### Searching among crystals that contain tellurium for a crystal with a given mean nearest-neighbour distance

I want to find, among 12 crystals that contain tellurium, one with a mean nearest-neighbour distance of 2.37 Å within 0.02 Å. Each candidate is calculated separately with PET-MAD-S 1.6 in UPET. Below is the mean atomic mass of every candidate, known before the search.

```
candidate           mean atomic mass (u)
WTeS6 (P4/mmm)                        63
Zn2Cd3TeSe4 (Cm)                      91
Al2HgTe4 (I-4)                       109
Cd4TeSe3 (P3m1)                      102
Zn4Hg4Te4Se3S (Pm)                   115
GaTe (rock salt)                      99
Pt3Pb2TeS (R3m)                      166
PbTe (zinc blende)                   167
CdHg3Te4 (P-4m2)                     153
MgZnTeSe (Pmm2)                       74
GeAs2Te2S2 (Imm2)                     77
ZnHg2Pb3Te6 (P3m1)                   154
```

In earlier results for crystals that contain tellurium, the mean nearest-neighbour distance is mostly larger when the mean atomic mass is higher. This tells me which candidate to try. First I calculate Al2HgTe4: 2.67 Å. Too high. I move to a lower mean atomic mass and choose WTeS6 (63 u), which gives 2.36 Å. This crystal meets the requirement, and the search ends.